**Search among point defects in crystals that contain carbon for a given change in volume per atom**

Task: among 14 point defects in crystals that contain carbon, find one with a change in volume per atom of 4.9 %, within 0.2 %. Method: PET-OMAD-S. Program: UPET. One candidate per run. Earlier calculations give the distance to the site's neighbours of each candidate. The table lists them.

| candidate | crystal structure | defect | mean distance to neighbours (Å) |
|---|---|---|---|
| HfTiCN | P4/mmm | 25% Zr, +0.5% biaxial strain in the (001) plane | 2.24 |
| NbWCN | P3m1 | Mo-doped, cell of 36 atoms | 2.16 |
| SnGeSiC | R3m | P-doped, cell of 28 atoms | 2.24 |
| Ti3InC | Pm-3m | 12.5% Mg | 2.97 |
| Zr4C3N | R-3m | P-doped, cell of 32 atoms | 2.45 |
| Ti3Ta2Nb3C4 | P3m1 | 25% Cl | 2.76 |
| Si4Ge3C | P-43m | Ga-doped, cell of 32 atoms | 2.11 |
| HfNbC2 | R-3m | Zr-doped, cell of 28 atoms | 2.29 |
| Ta2Si3C5 | R3m | 11.1% Ga | 2.06 |
| Ta2Nb4C3 | Cm | W-doped, cell of 27 atoms | 2.15 |
| Si4C | I-4m2 | 6.25% Sb | 2.48 |
| NbC | rock salt | 12.5% Cl | 2.46 |
| CdSiTeC | P3m1 | Ga-doped, cell of 36 atoms | 1.90 |
| TaMoCN | P3m1 | 11.1% Sb | 2.43 |

The choice uses a trend seen before in point defects in crystals that contain carbon. Crystals of this kind with a larger distance to the site's neighbours mostly have a larger change in volume per atom.

Run 1 is for Mo-doped NbWCN. It gives -0.1 %. The last result is too low, so the search moves to a larger distance to the site's neighbours. NbC with 12.5% Cl (2.46 Å) gives 6.0 %. A straight line through the last two results puts the target at a distance to the site's neighbours of about 2.41 Å. Of the candidates left, TaMoCN with 11.1% Sb comes nearest with 2.43 Å, and it gives 1.9 %. Too low. So the next candidate has a larger distance to the site's neighbours. This is P-doped Zr4C3N, at 2.45 Å. Result: 2.4 %. Status after four runs: no crystal found. The wanted distance to the site's neighbours lies between 2.45 Å and 2.46 Å, according to the data and the search rule. No candidate left to try has a distance to the site's neighbours in this window. The closest result came from NbC with 12.5% Cl (6.0 %).